The question is which biaxial strain in the (010) plane gives NiPtGe (Pm) a density of 12.495 g/cm³, to within 0.008 g/cm³. I answered it with PET-OMat-S calculations in UPET 0.3.1. Runs are only available at -1.6, -0.8, 0, +0.8 and +1.6 %.

Starting at 0 %: 12.571 g/cm³. So far the result is too high. Because stretching a crystal usually lowers its density, the setting moves to +1.6 %, which gives 12.499 g/cm³. That is within the tolerance, so the search stops here.